Among 11 crystals that contain zinc, we search for one whose band gap on the k-point mesh equals 0.78 eV to within 0.09 eV. Each candidate is calculated in turn with PBE+U in VASP. A gap below 0.1 eV counts as zero. Earlier calculations provide the formation energy for all of the candidates, summarised in the table that follows.

| candidate | structure | formation energy (eV/atom) |
|---|---|---|
| Eu2Zn10Ir3 | P4/mbm | −0.24 |
| ZnCrCd3O6 | Cc | −1.52 |
| Eu3Zn7Ir4 | Immm | −0.27 |
| K3Mn2ZnF9 | P4/mmm | −2.96 |
| V2Zn2Hg2O9 | P-3c1 | −1.59 |
| RbVZnF6 | Imma | −3.03 |
| ZnFeF5 | P-1 | −2.61 |
| K2Zn2Co4O7 | P4_2/mnm | −1.46 |
| VZn3B2O8 | Pmc2_1 | −2.26 |
| GdZnAlAu2 | Cmme | −0.60 |
| MnZn3InO6 | Cm | −1.87 |

Earlier results for crystals that contain zinc show that those with a higher formation energy mostly have a smaller band gap on the k-point mesh. This trend guides the choice among the candidates. We begin with RbVZnF6, for which the calculation gives 2.34 eV. As the value is too high, the next candidate should have a higher formation energy. For ZnCrCd3O6, with −1.52 eV/atom, the calculation gives 0.77 eV. The search thus ends with this crystal, which matches the target of 0.78 eV within the tolerance. In total it took two runs.